Among 9 crystals that contain bismuth, one with a minimum direct gap of 1.19 eV, within 0.04 eV, is sought. Calculations with PBE+D3 in VASP are run one candidate at a time. The structures used here were relaxed with PBE+D3(BJ) before these calculations were made.

The table below gives the mean atomic mass of each candidate, which is already known.

| candidate | structure | mean atomic mass (u) |
|---|---|---|
| BiSbTe2Se | R3m | 132.98 |
| BiSbS3 | Cm | 85.38 |
| Bi4Te5Se | Pm | 155.29 |
| BiSbSe3 | Cm | 113.53 |
| BiSbS3 | C2/m | 85.38 |
| HgBiO2 | C2/m | 110.39 |
| Bi4BrCl3O4 | Amm2 | 90.51 |
| Bi2Te3 | R-3m | 160.15 |
| Bi4S3O3 | C2 | 98.01 |

Earlier results for crystals that contain bismuth show a trend. Those with a higher mean atomic mass mostly have a smaller minimum direct gap. We use this to guide the choice. Bi4BrCl3O4 is the first candidate. It gives 2.53 eV. The value exceeds the target. BiSbTe2Se, whose mean atomic mass is higher at 132.98 u, is calculated next. It gives 0.21 eV. A linear estimate from the last two results gives a mean atomic mass of about 115.04 u. The closest remaining candidate is BiSbSe3, at 113.53 u. It gives 0.25 eV. Since the value is too low, we move to a lower mean atomic mass. The candidate is Bi4S3O3 (98.01 u), which gives 1.20 eV. This is the crystal we were looking for. No more candidates are needed.